### Locating a crystal with a specified minimum direct gap among crystals that contain selenium

Of 9 crystals that contain selenium, the aim was to identify one with a minimum direct gap of 1.3 eV, to within 0.1 eV. The minimum direct gap was obtained with r2SCAN+SOC in the unnamed code, candidate by candidate. The crystal structures had been relaxed with HSE06 before these calculations were made.

The mean atomic mass of each candidate was already known and is listed in the following table.

```
candidate            mean atomic mass (u)
ScInSe2 (R3m)                        79.4
ZnCd4Te4Se (I-4m2)                  110.4
Cd4HgTe4Se (Imm2)                   124.0
Zn4BeTe2Se3 (Imm2)                   76.3
La2SeNF (C2/m)                       78.0
Mg2Zn2HgSe5 (I-4m2)                  77.5
GaCdSbSe (R3m)                       95.7
Zn3Hg2Se5 (Imm2)                     99.2
InHgPSe (R3m)                       106.3
```

For crystals that contain selenium, a higher mean atomic mass had mostly coincided with a smaller minimum direct gap in earlier results, so candidates were selected with this in mind.

The search began with La2SeNF, which gave 2.7 eV.

The value exceeded the target, and ZnCd4Te4Se, whose mean atomic mass of 110.4 u was higher, was calculated next. It gave 0.8 eV.

From the last two results, a straight line suggested a mean atomic mass of about 101.9 u. Among those left, Zn3Hg2Se5 was nearest at 99.2 u, and its result was 0.5 eV.

The result for Zn3Hg2Se5 moved away from the target, against the rule of thumb, which showed that the mean atomic mass was not all that mattered. The search was continued. As the result lay below the target, ScInSe2 was taken next for its lower mean atomic mass of 79.4 u, and it gave 1.2 eV.

It was thus the crystal the search had aimed at, and no further candidates were examined.